I looked for a crystal with a band gap of 4.76 eV, within 0.20 eV, among 15 crystals that contain magnesium, working through them one at a time with AM05 in Quantum ESPRESSO. The table below lists the volume per atom of each candidate, taken from earlier calculations.

```
candidate                 volume per atom (Å³)
La2MgO4 (I4/mmm)                        13.428
Mg2SiO4 (spinel)                         9.504
KMgF3 (cubic perovskite)                13.028
MgIn2O4 (spinel)                        12.835
MgHgS2 (P3m1)                           24.226
Mg2GeO4 (spinel)                        10.173
MgOsO3 (R-3c)                           10.295
MgBeHg2Te4 (P3m1)                       31.637
MgS (rock salt)                         17.537
MgMoPb2O6 (I4/m)                        12.540
MgTa2SnO8 (Amm2)                        13.805
LaMg2 (cubic Laves)                     27.525
MgCdSe2 (P-4m2)                         27.473
BaMg2Sb2 (P-3m1)                        31.904
CaMgAsI (Pmm2)                          36.443
```

Earlier results for crystals that contain magnesium show that those with a larger volume per atom mostly have a smaller band gap, and I used this to guide the choice.

The first candidate was BaMg2Sb2, with a band gap of 0.85 eV.

Being too low, the result pointed to a crystal with a smaller volume per atom. That was MgIn2O4, at 12.835 Å³, with a result of 1.94 eV.

Since the result was below the target, I moved to Mg2SiO4, with a smaller volume per atom of 9.504 Å³, and got 4.86 eV.

This is therefore the crystal the search was meant to find, reached after three runs.